Which biaxial strain in the (001) plane gives Fe8Co5Pd3 (Cmm2) a maximum atomic spin moment of 2.898 μB, within 0.005 μB? This is found by calculation, with PBE in VASP 6.6.1. No setting other than -3, -1.5, 0, +1.5 and +3 % can be run.

The search begins at 0 %, which gives 2.872 μB. That is too low, and one run does not show which way to go. A second run at +1.5 % gives 2.899 μB. This is close enough, and the search ends. Interpolated between runs, the value would be exactly 2.898 μB at about +1.44 %.